At which strain along [010] under uniaxial stress does the density of LaHfNO2 (I2_12_12_1) reach 8.75 g/cm³, within 0.01 g/cm³? We answer this with r2SCAN calculations in the unnamed code. Calculations are available only at -2, -1, 0, +1 and +2 %.

We begin at +1 % and obtain 8.64 g/cm³. The result so far is too low. Given that stretching a crystal usually lowers its density, 0 % is run next and yields 8.68 g/cm³. Linear estimation puts the target at about -1.8 %. The nearest setting available is -2 %, giving 8.74 g/cm³. With this result within tolerance, the search for 8.75 g/cm³ ends.